At which biaxial strain in the (10-10) plane does the minimum optical phonon frequency of YB2 (P6/mmm) reach 363.4 cm⁻¹, within 2.0 cm⁻¹? You answer this with PBEsol calculations in the unnamed plane-wave code. You can run the calculation only at -1.5, -0.75, 0, +0.75 and +1.5 %.

The first run, at 0 %, gives 356.4 cm⁻¹.

That is too low, and one run does not show which way to go, so the second run uses -1.5 %. It gives 371.4 cm⁻¹.

A straight line through the last two runs reaches the target at about -0.70 %. The nearest available setting is -0.75 %, which gives 363.8 cm⁻¹.

That meets the target within the tolerance. The search ends here, after three runs.